The maximum zone-centre phonon frequency without LO shift we want: a search through crystals that contain indium

Which of 12 crystals that contain indium has a maximum zone-centre phonon frequency without LO shift of 349.34 cm⁻¹, to within 3.00 cm⁻¹? I answer it with GFN1-xTB in tblite, one candidate after another. The table below lists the volume per atom of each candidate from earlier calculations.

| candidate | volume per atom (Å³) |
|---|---|
| In6As5P (Pm) | 27.82 |
| Al3InP4 (P-43m) | 22.64 |
| AlGa4InAs6 (Cm) | 23.78 |
| In5SbAs2P2 (Imm2) | 28.45 |
| Al3GaIn3As7 (R3m) | 24.16 |
| Ga2In3AsP4 (R3m) | 24.65 |
| Ga3InAsN3 (P3m1) | 16.37 |
| GaInAsP (P3m1) | 24.39 |
| In4AsP3 (Amm2) | 26.91 |
| Al2GaIn2P5 (C2) | 23.29 |
| In5As4P (R3m) | 27.76 |
| Ga5InP6 (Cm) | 22.91 |

The choice follows a trend from earlier results for crystals that contain indium: a larger volume per atom mostly comes with a lower maximum zone-centre phonon frequency without LO shift.

My first calculation is for GaInAsP and gives 319.79 cm⁻¹. The result falls short, so a crystal with a smaller volume per atom comes next. For Ga5InP6 (22.91 Å³) I get 358.17 cm⁻¹. Going by a straight line through the last two results, the target lies near a volume per atom of 23.25 Å³. The closest remaining candidate is Al2GaIn2P5, at 23.29 Å³, which gives 400.45 cm⁻¹. Against the rule of thumb, Al2GaIn2P5 takes me further from the target. Clearly more than the volume per atom matters. Since the result lies above the target, I pick Al3GaIn3As7, whose volume per atom is larger at 24.16 Å³. It gives 348.87 cm⁻¹. That is within the tolerance, so this is the crystal the search was for.